The aim here is to find the biaxial strain in the (001) plane that gives Al4Sb3P (Pmm2) a maximum zone-centre phonon frequency without LO shift of 389.2 cm⁻¹, within 0.6 cm⁻¹. All runs use PBEsol, in VASP 6.6.1. Values can be obtained at -1, 0, +1 and +2 %, but not in between.

Starting at 0 %, the value is 393.5 cm⁻¹. The value is too high. The direction is not yet known. A second run at -1 % gives 397.6 cm⁻¹. A linear estimate from the last two runs puts the target near +1.0 %. The closest available setting is +1 %, which gives 389.3 cm⁻¹. The result is close enough to the target. The search took three runs.